### Crystals that contain tantalum with a prescribed elastic constant C13

The search covers 9 crystals that contain tantalum, with an elastic constant C13 of 132 GPa, within 5 GPa, as the aim. One candidate at a time is calculated with PBEsol in Quantum ESPRESSO.

The following table gives, for each candidate, the formation energy obtained in earlier calculations.

```
candidate,formation energy (eV/atom)
Na2TaNbO6 (P4/mmm),-2.625
Li2TaSbO6 (R3),-2.242
TaRh2Ir (P4/mmm),-0.653
BaTaNO2 (P4mm),-2.456
TaNbN (P3m1),-0.972
Rb2TaNbO6 (P4/mmm),-2.603
YTaO4 (I4_1/amd),-3.206
K2TaNbO6 (P4/mmm),-2.682
Ta2C (CdI2 type),-0.663
```

The choice is guided by earlier results for crystals that contain tantalum, in which the elastic constant C13 is mostly higher where the formation energy is higher. The first candidate is TaRh2Ir, with an elastic constant C13 of 217 GPa. Since the result is too high, Li2TaSbO6 is taken next, with its lower formation energy of −2.242 eV/atom. It gives 96 GPa. This result is too low, so a crystal with a higher formation energy is taken next: TaNbN, with a formation energy of −0.972 eV/atom. It gives 202 GPa. No untried candidate has a formation energy between −2.242 eV/atom and −0.972 eV/atom, the interval indicated by the results and by the rule guiding the search. The search therefore stops, with the 96 GPa of Li2TaSbO6 as the nearest result.